## Finding the pressure that gives AlGa (P4/mmm) the desired mean nearest-neighbour distance

The aim here is to find the pressure at which the mean nearest-neighbour distance of AlGa (P4/mmm) reaches 2.8042 Å within 0.0040 Å, using MACE-MPA-0 calculations in MACE. Runs are available at 0, 2, 4, 6 and 8 GPa and at no other settings, which means the setting in question can only be one of these.

The search begins at 0 GPa, where the result is 2.8837 Å. It is known that pressure usually brings the atoms closer together. With the current value too high, this pointed the search toward 2 GPa, and the run there gave 2.8570 Å.

From a straight line through the last two runs, the target should be reached at about 6.0 GPa. The next run is therefore made at 6 GPa, the nearest setting available, and gives 2.8121 Å. The change went the right way but fell short, and a run further along, at 8 GPa, yields 2.7935 Å. The settings 6 GPa and 8 GPa sit next to each other and their results enclose 2.8042 Å, but both fall outside the tolerance. Of the two, 6 GPa comes closest, at 2.8121 Å. A straight line drawn between the results meets the target at roughly 6.8 GPa.